Question: which of 9 crystals with the wurtzite structure has a minimum direct gap of 4.0 eV, within 0.2 eV? The minimum direct gap is calculated with PBEsol in the unnamed plane-wave code, one candidate at a time. Each candidate's shortest interatomic distance, as found in earlier calculations, is given in the table.

```
candidate  shortest distance (Å)
InP                        2.543
AlAs                       2.455
GaN                        1.946
ZnS                        2.319
BN                         1.559
ZnO                        1.969
MgTe                       2.787
MgO                        1.976
BeS                        2.094
```

The choice uses a trend from earlier results for crystals with the wurtzite structure: where the shortest interatomic distance is larger, the minimum direct gap is mostly smaller.

AlAs is calculated first and gives 1.7 eV. The result is below the target. A smaller shortest interatomic distance is needed, so BeS (2.094 Å) comes next and gives 5.0 eV. A straight line through the last two results puts the target at a shortest interatomic distance of about 2.203 Å. Of those left, ZnS (2.319 Å) is nearest and gives 2.1 eV. After three runs, the search ends without a match. The results so far and the rule that guided the search put the wanted shortest interatomic distance between 2.094 Å and 2.319 Å, but no untried candidate falls in that range. The closest result was that of BeS, at 5.0 eV.